## Selecting one of the crystals that contain indium by its bulk modulus

Among 14 crystals that contain indium, the aim is to find one whose bulk modulus is 53.82 GPa, within 4.00 GPa. Each candidate is calculated in turn with PET-OMAD-S using UPET. Earlier calculations give the mean nearest-neighbour distance of each candidate, as listed below.

<table>
<tr><th>candidate</th><th>structure</th><th>mean nearest-neighbour distance (Å)</th></tr>
<tr><td>Ga2In4As3P3</td><td>Cm</td><td>2.4865</td></tr>
<tr><td>LiIn3As2Se2</td><td>P-4m2</td><td>2.5885</td></tr>
<tr><td>GaInAsP</td><td>Pm</td><td>2.4354</td></tr>
<tr><td>VInO4</td><td>Cmcm</td><td>1.7770</td></tr>
<tr><td>AlGa2InSbAs3</td><td>Pmm2</td><td>2.5085</td></tr>
<tr><td>AlGa2In2N5</td><td>C222_1</td><td>1.9892</td></tr>
<tr><td>Ga2In3AsN6</td><td>P3m1</td><td>2.0158</td></tr>
<tr><td>In4SeS5</td><td>C2</td><td>2.5675</td></tr>
<tr><td>TaInO4</td><td>P2/c</td><td>1.9652</td></tr>
<tr><td>In3SbAsP</td><td>P3m1</td><td>2.6251</td></tr>
<tr><td>Y2Al3In3N8</td><td>Cmm2</td><td>2.0332</td></tr>
<tr><td>Ga3In3As2P4</td><td>Cm</td><td>2.4165</td></tr>
<tr><td>Al3InAs3P</td><td>Pmm2</td><td>2.4319</td></tr>
<tr><td>In3AsN2</td><td>I-4m2</td><td>2.2640</td></tr>
</table>

The choice is guided by a trend seen in earlier results for crystals that contain indium: those with a larger mean nearest-neighbour distance mostly show a lower bulk modulus.

1. First, Al3InAs3P is calculated. Its bulk modulus is 66.88 GPa.
2. That is too high, so a crystal with a larger mean nearest-neighbour distance comes next: Ga2In4As3P3, whose mean nearest-neighbour distance is 2.4865 Å. It gives 60.98 GPa.
3. Joining the last two results with a straight line points to a mean nearest-neighbour distance of roughly 2.5528 Å. Of those left, In4SeS5, at 2.5675 Å, is nearest. It gives 74.42 GPa.
4. The result for In4SeS5 does not follow the rule of thumb and lies further from the target. Other factors besides the mean nearest-neighbour distance play a part, and the search goes on. To bring the value down, a crystal with a larger mean nearest-neighbour distance is chosen: In3SbAsP, at 2.6251 Å. It gives 51.55 GPa.

With this result the target is met, and the search among the crystals is complete.